The task is to determine at which strain along [001] under uniaxial stress the volume per atom of AlGaIn2Sb4 (P-4m2) comes to 32.34 Å³ within 0.02 Å³. Each run is a PBE+D3(BJ) calculation in CP2K. Runs are available only at 0, +1, +2 and +3 %, and no intermediate settings may be used.

Our first run is made at 0 %, and it gives 32.22 Å³.

So far the value is too low. Since stretching a crystal usually gives it more volume, the next setting should lie on the side that corrects this, and we therefore try +1 %, which gives 32.34 Å³. Since this is close enough to the target of 32.34 Å³, no further runs are needed.